Our candidates are 9 films with (110) faces. The goal is an electron affinity of 2.16 eV, within 0.10 eV. Each calculation uses PBE+rVV10L in VASP 6.6.1 and covers one crystal. The structures used here come from an earlier relaxation with PBE. From earlier calculations, each candidate has a known band gap. The table collects them.

```
candidate     crystal structure                    film  band gap (eV)
SiGe(110)           zinc blende        15.8 Å, H-capped            0.9
K2IBr(110)               P4/mmm                  14.8 Å            3.2
KNaCl2(110)                   –   8 Å, K at the surface            4.3
NaCl(110)                     –  8 Å, Na at the surface            4.2
NaLiCl2(110)                  –  8 Å, Li at the surface            4.5
NaLaO2(110)            I4_1/amd                   5.1 Å            1.1
Ge2N2O(110)                Imm2                  11.8 Å            1.7
TiSnS4(110)                Imma                   7.6 Å            0.6
CsI(110)              CsCl type                  13.2 Å            3.3
```

Earlier results for films with (110) faces link the two properties the opposite way: a larger band gap mostly comes with a smaller electron affinity. This holds for films with (110) faces, and we use it to guide the choice.

First up is SiGe(110), with an electron affinity of 3.61 eV. Too high. The next candidate should have a larger band gap. We choose K2IBr(110), whose band gap is 3.2 eV, and get 2.07 eV. That is close enough to 2.16 eV. This crystal is the one we wanted.